Search over biaxial strain in the (10-10) plane for a target strain normal to the plane in Cd (hcp)

At which biaxial strain in the (10-10) plane does the strain normal to the plane of Cd (hcp) come to 0.55 %, within 0.09 %? The question was answered with PBE calculations carried out in SIESTA. Runs are available at -1.5, -0.75, +0.75 and +1.5 % and at no other settings, which means the setting in question can only be one of these.

At +1.5 %, the first value obtained is -0.67 %. It is known that a crystal that is stretched in a plane usually gets thinner across it. With the current value too low, this pointed the search toward +0.75 %, and the run there gave -0.37 %. Drawing a straight line through the two most recent points puts the target at roughly -1.55 %, and the run at -1.5 %, the nearest available setting, yields 1.05 %. A linear estimate from the last two results places the target near -0.71 %. The closest setting available is -0.75 %, where the value is 0.56 %. This satisfies the tolerance, and the search is complete.

For reference, the runs discussed so far are listed below in chronological order.

```
strain (%)	normal strain (%)
1.5	-0.67
0.75	-0.37
-1.5	1.05
-0.75	0.56
```